Finding the biaxial strain in the (100) plane at which BaSr2Ru3O9 (P4/mmm) reaches a target in-plane stress

Task: find the biaxial strain in the (100) plane that gave BaSr2Ru3O9 (P4/mmm) an in-plane stress of 4.14 GPa, to within 0.30 GPa. The calculations were done with PBEsol in VASP 6.6.1. Runs could be carried out only at -1, -0.5, +0.5 and +1 %, so the search was restricted to these settings.

The first run, at −1 %, gave −2.33 GPa. The result so far was too low. Since more stretching needs more tensile stress, the next run used −0.5 %, which gave −1.84 GPa. Since the last step had not gone far enough, we continued to +0.5 %, which gave 1.88 GPa. Treating the last two results as lying on a straight line gave an estimate of about +1.11 %, so the next run was made at +1 %, yielding 3.94 GPa. The result was close enough to 4.14 GPa, within the tolerance, and the search stopped here.